**Finding the share of Ga replaced by In that gives GaAlP2 (R3m) a desired density**

Suppose we need the density of GaAlP2 (R3m) to be 3.56 g/cm³, within 0.03 g/cm³. Calculations with GFN1-xTB in tblite tell us which share of Ga replaced by In achieves this. Calculations are available only at the following settings: 0, 33.3, 66.7 and 100 %.

We begin at 0 % and obtain 3.00 g/cm³. The opening run was placed at the edge of the range of settings. Its result fell short of the target, which leaves only the settings on one side to explore. Moving to 66.7 % gives 3.40 g/cm³. Following a straight line through the previous two results leads to about 93 %, so the next run is at 100 %. It gives 3.56 g/cm³. The result lies within the tolerance of the target value, so no further runs are needed.

For reference, all of the runs discussed so far are collected in the following table in the order in which they were made.

| share replaced (%) | density (g/cm³) |
|---|---|
| 0 | 3.00 |
| 66.7 | 3.40 |
| 100 | 3.56 |